### Finding the biaxial strain in the (001) plane that gives AlGaN2O8 (C2) a chosen minimum direct gap

At which biaxial strain in the (001) plane does the minimum direct gap of AlGaN2O8 (C2) reach 4.197 eV, to within 0.008 eV? Calculations with PBE in Quantum ESPRESSO 7.5 answer this. No setting other than -1.6, -0.8, 0, +0.8 and +1.6 % can be run.

The first run, at 0 %, gives 4.285 eV. The value is above the target. With only one run the direction is unclear, so −0.8 % is tried next, giving 4.322 eV. On a linear estimate the target lies at about +1.90 %. The nearest setting that can be used is +1.6 %. It gives 4.202 eV. That meets the target: at +1.6 % the value is 4.202 eV, against 4.197 eV, after three runs.

For reference, the runs above in the order they were made.

| strain (%) | minimum direct gap (eV) |
|---|---|
| 0 | 4.285 |
| −0.8 | 4.322 |
| 1.6 | 4.202 |